We search among 11 crystals that contain lithium for one whose density equals 2.3 g/cm³ to within 0.2 g/cm³. Each candidate is calculated in turn, using PBEsol+D3(BJ) in VASP. Each candidate's mean atomic mass, known beforehand, appears in the table that follows.

```
candidate             mean atomic mass (u)
LiIn (Fd-3m)                            61
Li3Sn (Fm-3m)                           35
Li2O (antifluorite)                     10
Li2S (antifluorite)                     15
Li3Au (Fm-3m)                           54
Li2Se (antifluorite)                    31
LiH (rock salt)                          4
LiPb (R-3m)                            107
LiCl (rock salt)                        21
LiF (rock salt)                         13
LiF (CsCl type)                         13
```

Earlier results for crystals that contain lithium show that those with a higher mean atomic mass mostly have a higher density as well. This trend guides the choice of which candidate to try next.

For the first candidate, LiIn, the density is found to be 5.5 g/cm³. Since the value lies above the target, we turn to a crystal with a lower mean atomic mass, namely LiCl with 21 u, and obtain 2.3 g/cm³. LiCl meets the target with 2.3 g/cm³, after two runs in all.